This memo describes a search for the strain along [11-20] under uniaxial stress at which Al2GaInO6 (R3) has a transverse strain of -0.8 %, with a tolerance of 0.1 %. The calculations use PBE in VASP. Only the following settings can be evaluated: -3, -1.5, +1.5 and +3 %.

A first calculation at -1.5 % yields 0.4 %.

The value so far is too high. Since a crystal that is stretched in one direction usually shrinks across it, the next run uses +3 %, which gives -0.8 %.

This meets the tolerance, and the search is complete after two runs.